Hf5C2N3 (R-3m): biaxial strain in the (0001) plane required for a target mean nearest-neighbour distance

The question is at which biaxial strain in the (0001) plane the mean nearest-neighbour distance of Hf5C2N3 (R-3m) reaches 2.235 Å, within 0.002 Å. Calculations with PBE in VASP 6.6.1 answer it. Runs could be performed at -4.5, -3, -1.5 and 0 % and at no other settings.

The search starts at -1.5 %, which gives 2.261 Å. It is known that stretching a crystal usually moves its atoms apart. As the current value is too high, the next run uses -4.5 % and gives 2.234 Å. This lies within the tolerance, and the search ends after two runs. By interpolation between the runs, the setting for exactly 2.235 Å is about -4.39 %.